Finding the pressure at which TaCrC2 (P-6m2) has a desired volume per atom

Calculations with PBE in GPAW 26.7.0 were used to locate the pressure at which the volume per atom of TaCrC2 (P-6m2) came to 10.9 Å³, within 0.1 Å³. Only the settings 0, 5, 10 and 20 GPa were available for the calculations.

The starting point was 0 GPa, with a result of 11.7 Å³. The next step followed from the fact that pressure lowers the volume per atom. Given that the value so far was too high, 5 GPa was evaluated and produced 11.5 Å³.

A linear estimate from the last two runs placed the target near 20.0 GPa. The run at 20 GPa, the closest available setting, yielded 10.9 Å³. This value fell within the tolerance, so the search was concluded after three runs.